### Screening crystals of space group P2_1/c by band gap

The question is which of 10 crystals of space group P2_1/c comes within 0.070 eV of a band gap of 4.828 eV. Calculations with PBEsol in the unnamed code check one candidate at a time.

The table lists the mean nearest-neighbour distance of every candidate, taken from earlier calculations.

| candidate | mean nearest-neighbour distance (Å) |
|---|---|
| Na2PdF4 | 2.06 |
| HfVO4 | 1.94 |
| ScAl2BiO6 | 1.85 |
| Sb2Se5 | 2.48 |
| HfVS4 | 2.35 |
| HfVSe4 | 2.49 |
| Ca2SiO4 | 1.83 |
| PdPtTe4 | 2.71 |
| NbVO4 | 1.97 |
| TaIrO4 | 2.01 |

In crystals of space group P2_1/c, a larger mean nearest-neighbour distance usually comes with a smaller band gap, according to earlier results. The search relies on this.

The candidate HfVS4 goes first and gives 0.000 eV. Since the value is too low, we choose Ca2SiO4, whose mean nearest-neighbour distance is smaller at 1.83 Å. Its result is 4.804 eV. The value falls within the tolerance, which makes this the crystal the search looks for.